Calculations with PBE in the unnamed code were used to find which of 10 crystals that contain magnesium has a maximum zone-centre phonon frequency without LO shift of 296 cm⁻¹, within 20 cm⁻¹. We calculated one candidate at a time. The table below gives the known mean atomic mass for each candidate.

| candidate | mean atomic mass (u) |
|---|---|
| MgAg2SiS4 (Pmn2_1) | 50 |
| MgSnN2 (P3m1) | 43 |
| Mg4Te3Se (P3m1) | 70 |
| MgSiN2 (P3m1) | 20 |
| MgNi3O4 (Pm-3n) | 33 |
| Ba4MgZr5O15 (Cmmm) | 51 |
| MgSe (wurtzite) | 52 |
| Mg2TiO4 (spinel) | 23 |
| MgGeN2 (P3m1) | 31 |
| MgZn2PbTe4 (P-4m2) | 109 |

The search is guided by a trend seen in earlier results for crystals that contain magnesium. In these, a higher mean atomic mass is mostly accompanied by a lower maximum zone-centre phonon frequency without LO shift.

For the first candidate, MgAg2SiS4, the maximum zone-centre phonon frequency without LO shift came out as 506 cm⁻¹.

The last result exceeded the target. We therefore moved to a higher mean atomic mass and calculated MgSe (52 u), obtaining 282 cm⁻¹.

It is therefore the crystal that was looked for. The search required two runs.